This section searches for the strain along [0001] under uniaxial stress at which Cu2TeSe (P-6m2) has a Fermi velocity of 6.49 ×10⁵ m/s, within 0.01 ×10⁵ m/s. The runs use PBE in the unnamed plane-wave code. At present, the runs are limited to -1.6, -0.8, 0, +0.8 and +1.6 %.

A first calculation at 0 % yields 6.38 ×10⁵ m/s. One run cannot show the direction, and this one came out too low. The next run, at +0.8 %, gives 6.32 ×10⁵ m/s.

By a linear estimate from the last two runs, the target lies at about -1.47 %. Running at -1.6 %, the nearest available setting, gives 6.49 ×10⁵ m/s. This is within the tolerance, so the search ends here.